Among 8 crystals of three elements, I looked for one with a maximum zone-centre phonon frequency without LO shift of 1247.5 cm⁻¹, within 10.0 cm⁻¹, calculating one at a time with rev-vdW-DF2 in VASP 6.6.1.

For each candidate, the mean nearest-neighbour distance is known from previous calculations:

| candidate | structure | mean nearest-neighbour distance (Å) |
|---|---|---|
| MgZnCl4 | P-4m2 | 2.3247 |
| WTeS | R3m | 2.5348 |
| GaInSe2 | R3m | 2.5824 |
| HgGeSe | P3m1 | 2.7806 |
| Ge2TeSe | P4/mmm | 2.9132 |
| WSnSe4 | P-6m2 | 2.6582 |
| Ga2Ge2O5 | P-3m1 | 2.1326 |
| B3AsN2 | R32 | 1.5546 |

To choose, I relied on what earlier results show for crystals of three elements: where the mean nearest-neighbour distance is larger, the maximum zone-centre phonon frequency without LO shift is mostly lower.

1. Ge2TeSe came first and gave 88.0 cm⁻¹.
2. To bring the value up, I chose B3AsN2, with a smaller mean nearest-neighbour distance of 1.5546 Å, and it gave 1249.8 cm⁻¹.

Since this is within the tolerance, this crystal is the answer, found after two runs.